**Finding the pressure that gives SrSiO3 (cubic perovskite) a target density**

The question addressed here is what pressure gives SrSiO3 (cubic perovskite) a density of 5.566 g/cm³, to within 0.020 g/cm³. Each step is a calculation with PET-OMat-S, carried out in UPET. The available settings are limited to 0, 5, 10 and 15 GPa.

Starting at 0 GPa, the value obtained is 5.391 g/cm³. The current value is too low, and pressure raises the density. The search therefore continued with 5 GPa, which produced 5.520 g/cm³. The direction was correct but the step too short. A run at 10 GPa returns 5.639 g/cm³. The settings 5 GPa and 10 GPa are adjacent, and their results bracket 5.566 g/cm³. Neither is close enough, so no setting is accepted. The nearest result is 5.520 g/cm³, from 5 GPa, and a straight line between the two points crosses the target at about 6.9 GPa.

Each run mentioned above appears in the table that follows, listed in the order in which it was carried out.

| pressure (GPa) | density (g/cm³) |
|---|---|
| 0 | 5.391 |
| 5 | 5.520 |
| 10 | 5.639 |